Adjusting volume per atom to bring Si (Pm-3m) to a target pressure

Target for Si (Pm-3m): a pressure of 2.4 GPa, within 0.2 GPa. I vary the volume per atom and calculate each setting with PBEsol in VASP 6.6.1. Runs are possible at 15.59, 15.821, 16.018 and 16.238 Å³ only, so I have to work with those points.

At 16.238 Å³ the first run gives -2.2 GPa. The last result is too low, and a smaller volume means a higher pressure. I therefore chose 16.018 Å³ as the next setting. Result: -1.1 GPa.

The value moved toward the target without reaching it, so I continue to 15.59 Å³ and get 2.3 GPa. This is close enough to 2.4 GPa, and the search ends.